### Tuning the lattice parameter c of ZnCdTe2 (P-4m2) by pressure

At which pressure does ZnCdTe2 (P-4m2) reach a lattice parameter c of 6.2718 Å, within 0.0080 Å? We determine this by r2SCAN calculations with VASP. In this protocol, the allowed settings are fixed to 0, 1.5, 3 and 4.5 GPa. Intermediate settings cannot be run.

We start at 0 GPa and obtain 6.3894 Å. Known from physics: pressure usually shortens the lattice parameters. With the current value too high, the search moves to 1.5 GPa and obtains 6.3283 Å. A straight line through the last two runs reaches the target at about 2.9 GPa. The nearest available setting is 3 GPa, which gives 6.2765 Å. That is close enough to the target, and no further run is needed.